Goal: a mean nearest-neighbour distance of 2.585 Å, within 0.020 Å, among 10 crystals of space group R32. Candidates are calculated singly with PBEsol in the unnamed code.

The following table gives the known mean atomic mass for every candidate.

```
candidate,mean atomic mass (u)
CaSc2NbO6,31.9
Ti3Al2Mo3,60.7
Nb3Al2W3,110.5
BaSc2NbO6,41.6
Si5Sn,43.2
SrSc2NbO6,36.6
MgSc2NbO6,30.3
Al3S2,29.0
Mg2CdCu3O6,37.3
W5Mo3,150.9
```

For crystals of space group R32, earlier results link mean atomic mass and mean nearest-neighbour distance: where the mean atomic mass is higher, the mean nearest-neighbour distance is mostly larger. This trend guides the choice. Starting with MgSc2NbO6, the mean nearest-neighbour distance comes out as 1.941 Å. The value falls short of the target. A crystal with a higher mean atomic mass is next, W5Mo3 with 150.9 u, and it gives 2.583 Å. That meets the tolerance. The search ends here after two runs.